The band gap of AgIO4 (I-42m) is to be brought to 1.60 eV, within 0.01 eV. The required biaxial strain in the (001) plane is found by runs with HSE06, done in VASP. Before these calculations, the structures had been relaxed with PBE+D3(BJ). Calculations can be carried out at -1, -0.5, 0, +0.5 and +1 %, and at no other settings.

The search is started at 0 %. The result is 1.67 eV. This is too high. From one run, the direction is not known. So a second run is made at -1 %. It gives 1.60 eV. The target of 1.60 eV is therefore reached within the tolerance. The search stops here.